# Biaxial strain in the (010) plane and the mean nearest-neighbour distance of Nb2O5 (Pmm2)

This section asks one question. What biaxial strain in the (010) plane gives Nb2O5 (Pmm2) a mean nearest-neighbour distance of 1.9495 Å, within 0.0009 Å? Runs with SevenNet-0 in SevenNet 0.13.0 settle it. The calculations can be done at -1, -0.5, 0, +0.5 and +1 % only.

The search begins at −0.5 %, with a result of 1.9511 Å.

The current result is too high. Because stretching a crystal usually moves its atoms apart, the search turned to −1 %, which gave 1.9468 Å. Between the neighbouring settings −1 % and −0.5 %, the result passes the target of 1.9495 Å. Neither result is within the tolerance. The closest value is 1.9511 Å, from −0.5 %. A straight line between the two points meets the target at about −0.69 %.